**A search among crystals of space group Pnnm that contain oxygen for a given minimum direct gap**

Which of 10 crystals of space group Pnnm that contain oxygen has a minimum direct gap of 1.038 eV, within 0.200 eV? To find out, we calculate the minimum direct gap of one candidate after another with PBE in Quantum ESPRESSO 7.5. The mean atomic mass of each candidate is already known and is listed in the following table.

```
candidate  mean atomic mass (u)
Mg3B2O6                   17.32
KNa2AuO2                  52.34
Al2O3                     20.39
CaLi4B2O6                 14.27
WP2O8                     33.98
AlHO2                     15.00
PtO2                      75.69
GaInCu2O4                 46.95
Ga2SiO5                   30.94
GaHO2                     25.68
```

In earlier results for crystals of space group Pnnm that contain oxygen, crystals with a higher mean atomic mass were mostly found to have a smaller minimum direct gap. This is taken into account when selecting the next candidate.

We start with Ga2SiO5, which gives 3.218 eV. To bring the value down, we go to a higher mean atomic mass. The candidate KNa2AuO2, at 52.34 u, gives 2.060 eV. Following a straight line through the last two results, the target should lie near a mean atomic mass of 71.23 u. The closest remaining candidate, PtO2 at 75.69 u, gives 0.820 eV. The search ends here without a match. Based on the results so far and the rule that guided the search, the wanted crystal should have a mean atomic mass between 52.34 u and 75.69 u, but none of the untried candidates falls in that range. The closest result came from PtO2, at 0.820 eV.